Which of 10 crystals that contain molybdenum has a formation energy of −0.40 eV/atom within 0.03 eV/atom? Candidates calculated in turn with PBE using GPAW.

From earlier calculations, mean nearest-neighbour distance is already available for each candidate:

| candidate | mean nearest-neighbour distance (Å) |
|---|---|
| Mo2AsP (Pmc2_1) | 2.49 |
| MoN (P6_3/mmc) | 2.16 |
| W3Mo2 (C2/m) | 2.75 |
| W2Mo2Si7Ge (P4mm) | 2.61 |
| VMoC (I-4m2) | 2.01 |
| NbMoTe3 (P2_1/m) | 2.72 |
| TiMoCN (R3m) | 2.13 |
| Zr2TiMoSi8 (P2) | 2.57 |
| AgPtMo2 (Pmm2) | 2.74 |
| Mo6SnPb (Pm-3) | 2.62 |

Among crystals that contain molybdenum, those with a larger mean nearest-neighbour distance have mostly had a higher formation energy in earlier results, so the search uses mean nearest-neighbour distance as a guide. TiMoCN first. Result −0.73 eV/atom. To bring the result up, Mo2AsP is calculated next, with a larger mean nearest-neighbour distance of 2.49 Å. It gives −0.40 eV/atom. This crystal fits. No further candidates checked.